For 14 crystals that contain tin, the question is which one has a band gap of 2.789 eV, give or take 0.200 eV. The band gap of each candidate is calculated in turn with GLLB-SC in GPAW 26.7.0. Before these calculations, the crystal structures had been relaxed with PBEsol.

Below, each candidate is shown with its mean atomic mass, which is available in advance.

\begin{tabular}{lrr}
\hline
candidate & structure & mean atomic mass (u) \\
\hline
ZrSnSe2S2 & C2 & 72.0 \\
ZrPdSn & half-Heusler & 105.5 \\
ZrSi3GeSnN8 & R3m & 34.2 \\
SnSiO4 & P2\_1/c & 35.1 \\
Si3SnSe8 & P-4 & 69.6 \\
SnPb4S5 & C2/m & 110.8 \\
SiSn3O8 & R-3 & 42.7 \\
CsRbSnF6 & P3m1 & 50.1 \\
TiSnS4 & I-4 & 49.1 \\
HfSi2GeSn2N8 & Pm & 46.9 \\
GeSn2N4 & I-42d & 52.3 \\
GeSnTe2 & Pm & 111.6 \\
ZrTiSn2O6 & P4/mmm & 47.3 \\
SiSnSe4 & C2 & 77.1 \\
\hline
\end{tabular}

Within crystals that contain tin, earlier results point to a smaller band gap for those with a higher mean atomic mass, in most cases. This serves as a guide in the search.

1. A first calculation for CsRbSnF6 yields a band gap of 9.511 eV.
2. The result exceeds the target. Moving to a higher mean atomic mass, the next candidate is GeSnTe2 (111.6 u), which gives 0.212 eV.
3. The result falls short of the target. Moving to a lower mean atomic mass, the next candidate is SiSnSe4 (77.1 u), which gives 2.029 eV.
4. By a linear estimate from the last two results, the target corresponds to a mean atomic mass of about 62.7 u. Among those left, Si3SnSe8 is nearest with 69.6 u. It gives 2.833 eV.

That makes it the crystal sought, and the search stops after four runs.